Task: find the strain along [0001] under uniaxial stress at which the band gap of AlBN2 (R3m) reaches 3.687 eV within 0.007 eV, using SCAN calculations in GPAW 26.7.0. The crystal structures were relaxed beforehand with PBEsol. Runs are possible only at -0.5, 0, +0.5 and +1 %.

First, at 0 %, the result is 3.702 eV.

Too high, but which way to go is not yet known. At +0.5 %: 3.666 eV. The search ends without a match. The results for 0 % and +0.5 % enclose 3.687 eV, yet both miss the tolerance, 0 % being closer with 3.702 eV. A straight line gives about +0.21 %.